Calculations with PBE in VASP were used to find the biaxial strain in the (001) plane giving Co2Ni3Si10 (C2/m) a strain normal to the plane of 2.025 %, within 0.200 %. Only the settings -2, -1, +1 and +2 % were available for the runs.

The first run, at -1 %, gave 0.893 %. With the value so far too low, the search moved to the side indicated by the physics, because a crystal that is stretched in a plane usually gets thinner across it. The run at -2 % gave 1.895 %. The search closed at -2 %, where the value of 1.895 % met the target of 2.025 %.